In this part I wanted to find out which of 11 crystals that contain calcium has a Debye temperature of 324.7 K, within 20.0 K. I calculated the Debye temperature for one candidate at a time with PBEsol in the unnamed code.

The table below lists the volume per atom of each candidate, taken from earlier calculations.

```
candidate           volume per atom (Å³)
CaRu2O6 (P-31m)                     12.4
CaCd2 (P6_3/mmc)                    24.1
SrCa2F6 (P-3m1)                     14.2
CaCu2SnSe3S (Cm)                    24.2
SrCaH4 (Pmn2_1)                     12.8
CaFeO2 (P4/mmm)                     11.2
Ca3VO4 (Pm-3m)                      12.4
Ca3GeSe4 (Pmmm)                     24.5
CaCdBiF (P4/nmm)                    22.1
SrCaNb2O6 (Fm-3m)                   12.8
Ca6Ag6SbAsP4 (P-6)                  20.2
```

My choice was guided by a trend in earlier results for crystals that contain calcium: those with a larger volume per atom mostly have a lower Debye temperature.

For CaCu2SnSe3S, the first candidate, I got a Debye temperature of 168.0 K.

To bring the result up, I went to Ca6Ag6SbAsP4, which has a smaller volume per atom (20.2 Å³). Its result was 337.8 K.

So this is the crystal I was searching for, and I stopped at this point.